What we set out to find was the share of Zn replaced by Mg that brought the density of Zn3CdO4 (Pm) to 5.3 g/cm³ within 0.1 g/cm³, using PBEsol calculations in VASP 6.6.1. Only the settings 0, 33.3, 66.7 and 100 % are admissible for the calculations.

We opened with a run at 0 %. It returned 6.0 g/cm³.

That first run, at the outermost setting, gave a value that was too high. Nothing lay past it, so we went the other way to 66.7 %, and the result was 4.7 g/cm³.

A straight line through the last two runs reached the target at about 36 %. The nearest setting available was 33.3 %, and it gave 5.3 g/cm³.

That was within the tolerance, so we stopped there.